Calculations with PBEsol in ABINIT 10.8.3 were used to determine the pressure at which Li2Te (antifluorite) attains a maximum zone-centre phonon frequency without LO shift of 364 cm⁻¹, within 3 cm⁻¹. Within this study, runs can be made at 0, 1.5, 3 and 4.5 GPa and at no other setting.

The first run, at 0 GPa, gives 307 cm⁻¹. 1.5 GPa was tried next, because the first run, made at the end of the range of settings, gave a value that was too low and left candidates on one side only. It gave 329 cm⁻¹. From a straight line through the two most recent points, the target lies at roughly 3.9 GPa. At 4.5 GPa, the closest setting available, we obtain 363 cm⁻¹. This lies within the tolerance, and the search for 364 cm⁻¹ ended after three runs.